Which of these 11 sheets that contain bromine has a band gap of 3.041 eV? We accept anything within 0.100 eV and check candidates one by one with r2SCAN+D3(BJ) calculations in VASP. The table below lists the mean nearest-neighbour distance for each candidate, taken from earlier calculations.

| candidate | form | mean nearest-neighbour distance (Å) |
|---|---|---|
| InBr3 | 2 layers | 2.692 |
| NbSeSBr2 | single layer | 2.460 |
| MoTe4Br | 2 layers | 2.756 |
| CdGeBr6 | 3 layers | 2.532 |
| Bi2BrClO2 | single layer | 2.584 |
| TiBrO | 2 layers | 2.210 |
| BiBrO | single layer | 2.610 |
| ZrPbBr6 | single layer | 2.687 |
| Mg4I5Br3 | single layer | 2.781 |
| WAsBr | 3 layers | 2.572 |
| CdBr2 | parallel, Br over a deeper Br | 2.788 |

Among sheets that contain bromine, earlier results show that a larger mean nearest-neighbour distance mostly comes with a larger band gap. This guides which candidate we try next. The first candidate is CdGeBr6, which gives 1.763 eV. This is below the target. The next crystal is ZrPbBr6, whose mean nearest-neighbour distance of 2.687 Å is larger. It gives 3.058 eV. That settles it: this is the crystal we were looking for, found after two runs.